### Search among crystals that contain tungsten for a given density

The target was a density of 10.150 g/cm³, within 0.300 g/cm³, among 15 crystals that contain tungsten. Each candidate was calculated separately with PBE in VASP. For all candidates, the mean atomic mass had been known in advance:

| candidate | structure | mean atomic mass (u) |
|---|---|---|
| WSi2 | P6/mmm | 80.0 |
| W4Si5C3 | Cm | 76.0 |
| CrWB4 | P-6m2 | 46.5 |
| NbNiWMo | F-43m | 107.8 |
| TaWMo | Cmmm | 153.6 |
| NbV2WO8 | Pmmm | 42.2 |
| VW2Si3Ge3 | Cm | 80.1 |
| VWN2 | P4/mmm | 65.7 |
| TaWO4 | Cmmm | 71.5 |
| NbAlW2 | Heusler | 121.9 |
| HfWSe8 | P422 | 99.4 |
| Nb2WCN2 | P3m1 | 68.3 |
| HfVW | Imma | 137.8 |
| Al7CoW4 | Imm2 | 81.9 |
| ReWMoS9 | P3m1 | 62.9 |

In earlier results for crystals that contain tungsten, those with a higher mean atomic mass had mostly shown a higher density. The candidates were selected on this basis.

The first candidate was ReWMoS9, with a density of 3.864 g/cm³.

This was too low, so a crystal with a higher mean atomic mass came next: HfVW, with 137.8 u. It gave 13.218 g/cm³.

From the last two results, a straight line gave a mean atomic mass of roughly 113.2 u for the target. NbNiWMo, with 107.8 u, was nearest among those left and gave 11.690 g/cm³.

Following a straight line through the two latest results, the target lay at a mean atomic mass of about 77.6 u. W4Si5C3, at 76.0 u, was the nearest of those left and gave 10.197 g/cm³.

This crystal met the tolerance, and the search stopped after four runs.